At what biaxial strain in the (001) plane does the in-plane stress of CsScCl4 (P4_2/nmc) reach -0.220 GPa, within 0.040 GPa? Calculations with PET-MAD-S 1.6 in UPET answer this. Each run must use one of the listed settings. These are -2, -1, +1 and +2 %.

The first run, at +2 %, gives 0.312 GPa. Here the result is too high. It is known that more stretching needs more tensile stress. Following this, we try -1 %. It yields -0.205 GPa. This is within the tolerance. The search ends.